Search for the biaxial strain in the (0001) plane that gives YGaN2 (P3m1) the wanted minimum direct gap

The aim is to find the biaxial strain in the (0001) plane at which YGaN2 (P3m1) has a minimum direct gap of 2.34 eV (within 0.04 eV), using HSE06 calculations carried out with VASP. Structural relaxation had been carried out separately with PBEsol, prior to the calculations reported here. At -2.4, -1.2, 0, +1.2 and +2.4 %, and at no other setting, runs could be performed.

The search begins at +2.4 %, where the result is 1.75 eV.
The first run was made at one end of the available range, and its result was too low. Only settings on one side of it therefore remain, and the next run uses +1.2 %, which gives 2.04 eV.
A linear estimate from the last two points puts the target near 0.0 %, so the next run is at 0 %, the closest available setting. It yields 2.34 eV.
With this value inside the tolerance, the search is complete.